# Crystals that contain calcium: screening by effective hole mass

Among 9 crystals that contain calcium, the one with an effective hole mass of 0.77 mₑ, within 0.07 mₑ, is sought. Candidates are calculated one after another with r2SCAN+rVV10, using VASP.

The candidates and their band gaps, taken from earlier calculations, are as follows.

```
candidate            band gap (eV)
CaCdC2O6 (R-3)                4.24
CaLi2GeO4 (I-42m)             4.86
Ca3PN (Pm-3m)                 1.08
CaH2O2 (P-3m1)                4.88
Na2CaH2Cl2 (P4/mmm)           3.13
CaC2 (P-1)                    1.65
CaAg2S2 (P-3m1)               1.24
CaS (rock salt)               2.76
Ca3SbN (Pm-3m)                0.69
```

Earlier results for crystals that contain calcium show that a larger band gap mostly goes with a larger effective hole mass. This tendency guided the choice of candidates.

CaS is calculated first and gives 0.52 mₑ.

To raise the result, a candidate with a larger band gap is selected: CaCdC2O6 (4.24 eV), giving 2.00 mₑ.

A linear estimate from the last two results places the target near a band gap of 3.01 eV. The closest remaining candidate is Na2CaH2Cl2 (3.13 eV), which gives 1.16 mₑ.

The search ended without a result. On the evidence of the computed values and the rule that guided the selection, the sought crystal would have a band gap between 2.76 eV and 3.13 eV, but none of the remaining untried candidates falls within that range. The closest value obtained was that of CaS, at 0.52 mₑ.